Which of the crystals of three elements has the wanted effective hole mass

The aim is to find, among 13 crystals of three elements, one with an effective hole mass of 1.357 mₑ, within a tolerance of 0.090 mₑ. The calculations use PBEsol+D3 in SIESTA and are done one candidate at a time. Before these calculations, all structures had been relaxed with PBE.

We already have the band gap of every candidate from earlier calculations. These values are:

| candidate | band gap (eV) |
|---|---|
| Sr6GaN5 (P6_3/mcm) | 0.536 |
| MgSiN2 (Pna2_1) | 3.989 |
| B6P5N (P31m) | 0.834 |
| Al6As5P (Cm) | 1.404 |
| Mg4Zn3O7 (R3m) | 2.259 |
| Zn5CdS6 (P3m1) | 1.582 |
| Si3Ge2O10 (C2) | 4.567 |
| Zn5Te2S3 (R3m) | 0.348 |
| SrCO3 (Pnma) | 4.520 |
| Al5GaN6 (P31m) | 3.689 |
| Zn6SeS5 (P3m1) | 1.623 |
| AlGa3P4 (Amm2) | 1.444 |
| Mg6SeS5 (P3m1) | 2.654 |

We rely on a trend seen in earlier results for crystals of three elements. Those with a larger band gap mostly have a larger effective hole mass.

We start with Mg4Zn3O7. Its effective hole mass is 1.235 mₑ. The value lies below the target. The next candidate, Mg6SeS5, has a larger band gap of 2.654 eV and yields 0.713 mₑ. Contrary to the rule of thumb, Mg6SeS5 takes us further from the target. The band gap clearly does not decide everything, and we carry on. Since the value falls short of the target, Al5GaN6 was taken next because of its larger band gap of 3.689 eV. The result is 0.633 mₑ. Al5GaN6 moves the result away from the target, against what its band gap would suggest. The search continues with this in mind. Since the value falls short of the target, Si3Ge2O10 was taken next because of its larger band gap of 4.567 eV. The result is 2.198 mₑ. Drawing a straight line through the last two results, we expect the target near a band gap of 4.095 eV. MgSiN2, with 3.989 eV, is the nearest remaining candidate and gives 1.401 mₑ. This crystal meets the target of 1.357 mₑ, and the search stops after five runs.